Goal: the share of N replaced by C where TaNb4N5 (Amm2)'s maximum zone-centre vibration frequency comes to 517.77 cm⁻¹, within 7.00 cm⁻¹. Calculations are done with PET-MAD-S 1.6 in UPET. Runs are possible only at 40, 60, 80 and 100 %.

We begin at 100 % and get 477.56 cm⁻¹. Run one used an end setting and came out too low. That leaves settings on one side only. Next is 80 %, which gives 518.03 cm⁻¹. This is within the tolerance. The search ends.